Using SevenNet-l3i5 in SevenNet, I search for the biaxial strain in the (001) plane that gives SiSn3C4 (P-43m) a density of 6.149 g/cm³, with a tolerance of 0.009 g/cm³. The available settings are -1.6, -0.8, 0, +0.8 and +1.6 %. I cannot run the calculation at any other value.

Starting at 0 %, I get 6.098 g/cm³. The value so far is too low. Since stretching a crystal usually lowers its density, I moved to −0.8 %, which gave 6.145 g/cm³. The search is complete after two runs, as the result falls within the tolerance.